Target: minimum direct gap of 3.697 eV ± 0.200 eV among 16 crystals that contain carbon. Candidates are calculated one by one with PBEsol in VASP 6.6.1. Each candidate's mean nearest-neighbour distance is already known from earlier calculations, as listed below.

```
candidate  structure  mean nearest-neighbour distance (Å)
ZrSnC2         P-4m2                                 2.19
GeC7           P-43m                                 1.65
LaCN2Cl       P2_1/m                                 1.84
YScC3N6           Cm                                 1.41
TiSiC2            Cm                                 1.93
SrHfCO          P3m1                                 2.13
SiSnC2         P-4m2                                 1.98
CO2           P3_221                                 1.39
CaCN2          I-42d                                 1.50
CuCSN         P6_3mc                                 1.47
ZrSi4C5          I-4                                 1.92
GeSnC2         P-4m2                                 2.05
SrC2             P-1                                 1.76
Mg2HgC3N6       C2/m                                 1.49
CaCO3           Ama2                                 1.50
Al4C3           R-3m                                 1.97
```

The choice of candidates follows a trend seen earlier for crystals that contain carbon. Those with a larger mean nearest-neighbour distance mostly have a smaller minimum direct gap. First candidate: SrC2, minimum direct gap 2.576 eV. To bring the value up, CaCN2 is chosen for its smaller mean nearest-neighbour distance (1.50 Å). Result: 3.641 eV. The result is close enough to 3.697 eV, and the search ends with this crystal.